# Matching a wanted ionisation energy among films that contain selenium

This section looks for one among 12 films that contain selenium with an ionisation energy of 5.8 eV, within 0.1 eV. Candidates are calculated one at a time with PBEsol in VASP.

For each candidate, the band gap is already known from earlier calculations. The following table gives these values.

| candidate | crystal structure | film | band gap (eV) |
|---|---|---|---|
| GeSe2(010) | Fdd2 | 15.7 Å | 1.3 |
| ZnHgSe2(11-20) | R3m | 8.3 Å | 1.1 |
| MgCdSe2(11-20) | P3m1 | 6.4 Å | 2.2 |
| NaGdSeS(11-20) | R3m | 4.1 Å | 1.9 |
| BaSeS3(100) | P2_1/m | 10.9 Å | 1.1 |
| LaSeF(11-20) | P6_3/mmc | 8.4 Å | 2.0 |
| TeSe5(100) | C2 | 21.0 Å | 0.5 |
| Pb5Se4S(110) | I4/mmm | 6.1 Å | 1.2 |
| GeSnTeSe(010) | Cm | 10.4 Å | 0.5 |
| Zn3BeSeS3(11-20) | P3m1 | 5.6 Å | 2.6 |
| SnPb4Te4Se(11-20) | R3m | 6.8 Å | 0.4 |
| LuAgSe2(001) | P2_12_12_1 | 13.4 Å | 1.0 |

The choice is guided by earlier results. For films that contain selenium, those with a larger band gap mostly show a higher ionisation energy.

The search starts with TeSe5(100). It gives 5.5 eV. This falls short of the target. The next crystal, LuAgSe2(001), has a larger band gap of 1.0 eV. Its result is 5.8 eV. The value is close enough to 5.8 eV. This crystal is therefore the answer.